### Finding the biaxial strain in the (110) plane that gives MgZnCu6 (P4/mmm) a chosen in-plane stress

At which biaxial strain in the (110) plane does the in-plane stress of MgZnCu6 (P4/mmm) reach 1.55 GPa, within 0.20 GPa? This section answers the question with CHGNet 0.3.0 calculations in the chgnet package. Keep in mind that the settings are fixed in advance. Only -1.6, -0.8, +0.8 and +1.6 % can be used.

At -0.8 %, the first run gives a value of -1.08 GPa. To correct a value that is too low, we use the fact that more stretching needs more tensile stress. This leads to +1.6 %, and the run gives 2.10 GPa. The target lies between the results at -0.8 % and +1.6 %, so the next run is at +0.8 %, between the two. It gives 1.11 GPa. Since +0.8 % and +1.6 % are neighbours and their results bracket 1.55 GPa without either being close enough, no setting satisfies the tolerance. We report +0.8 % as the closest, with 1.11 GPa, and note that linear interpolation gives about +1.16 % for the target.

For reference, the following table collects every run from this section in the order they were made.

| strain (%) | in-plane stress (GPa) |
|---|---|
| -0.8 | -1.08 |
| 1.6 | 2.10 |
| 0.8 | 1.11 |